# Finding the pressure that gives CaF2 (fluorite) the wanted entropy at 298 K

The question here is what pressure brings the entropy at 298 K of CaF2 (fluorite) to 19.2 J/(K·mol of atoms), to within 0.3 J/(K·mol of atoms). Calculations with PBE in VASP answer it. The runs are limited to the following settings: 0, 4, 8 and 16 GPa.

At 4 GPa the result is 22.5 J/(K·mol of atoms).
That's too high, and one run doesn't show which way to go, so the next is at 16 GPa. It gives 19.2 J/(K·mol of atoms).
Good enough. The search ends here, after two runs in total.